Locating a wanted density among crystals that contain oxygen

Which of 12 crystals that contain oxygen has a density of 8.363 g/cm³, within 0.100 g/cm³? The density is calculated with SevenNet-0 in SevenNet, one candidate at a time.

The table below gives the known mean atomic mass of each candidate.

```json
[
  {"candidate": "ScInSiGeO7 (P1)", "mean atomic mass (u)": 34},
  {"candidate": "KBaGeO3F (P-6m2)", "mean atomic mass (u)": 45},
  {"candidate": "SrCaRuSnO6 (P4mm)", "mean atomic mass (u)": 44},
  {"candidate": "LuAl2BiO6 (R32)", "mean atomic mass (u)": 53},
  {"candidate": "CsLaGe2O6 (P4/mmm)", "mean atomic mass (u)": 51},
  {"candidate": "Ti3VO8 (Cmmm)", "mean atomic mass (u)": 27},
  {"candidate": "Si3GeO8 (R3m)", "mean atomic mass (u)": 24},
  {"candidate": "ZnSnO3 (R32)", "mean atomic mass (u)": 46},
  {"candidate": "CaV2PbO6 (P4/mmm)", "mean atomic mass (u)": 45},
  {"candidate": "Y4TiNi3O12 (P-1)", "mean atomic mass (u)": 39},
  {"candidate": "NaLaHfNbO6 (F-43m)", "mean atomic mass (u)": 53},
  {"candidate": "KLaSn2O6 (P4/mmm)", "mean atomic mass (u)": 51}
]
```

Since earlier results for crystals that contain oxygen show a higher mean atomic mass mostly going with a higher density, the mean atomic mass is used to guide the choice.

KBaGeO3F is calculated first. Its density is 3.366 g/cm³. This is below the target, and LuAl2BiO6 is chosen next for its higher mean atomic mass of 53 u. It yields 8.421 g/cm³. This is the crystal sought, since its result meets the target of 8.363 g/cm³.